## Setting the strain normal to the plane of Ti3Se2O4 (C2) by varying the biaxial strain in the (001) plane

The task is to find the biaxial strain in the (001) plane at which Ti3Se2O4 (C2) has a strain normal to the plane of 2.29 %, to within 0.30 %. Each run uses PET-OMat-S in UPET. Runs can only be done at -3, -1.5, +1.5 and +3 %. Nothing in between is available.

The search begins at +1.5 %, with a result of -1.61 %.

The value so far is too low. Since a crystal that is stretched in a plane usually gets thinner across it, the next run moves to -3 %, which gives 3.06 %.

Since the results at -3 % and +1.5 % bracket the target, we try -1.5 %, which lies in between, and obtain 1.56 %.

Between the neighbouring settings -3 % and -1.5 % the result passes 2.29 %, yet neither lands within the tolerance. -1.5 % is nearer, at 1.56 %. By straight-line interpolation, the target would be reached at about -2.2 %.